Finding the biaxial strain in its plane that gives GaSe (single layer) its target electron affinity

This part of the work searches over biaxial strain in its plane for GaSe (single layer) until its electron affinity matches 3.51 eV to within 0.02 eV, using PBEsol calculations in Quantum ESPRESSO. We can carry out the calculations at -2, -1, 0, +1 and +2 %, and at no other settings.

Starting from +1 %, we get 3.92 eV.

That is too high, and one run doesn't tell us which way to go, so we tried 0 % next. It gives 3.74 eV.

The linear estimate from the two most recent runs is about -1.3 %, so we went to the nearest available setting, -1 %. That gives 3.55 eV.

Right direction, not far enough yet. Going on to -2 %, we get 3.45 eV.

Between the neighbouring settings -2 % and -1 % lies the target of 3.51 eV, and neither result lands within the tolerance. The nearest is -1 % at 3.55 eV. For reference, a straight line through both results hits 3.51 eV at about -1.4 %.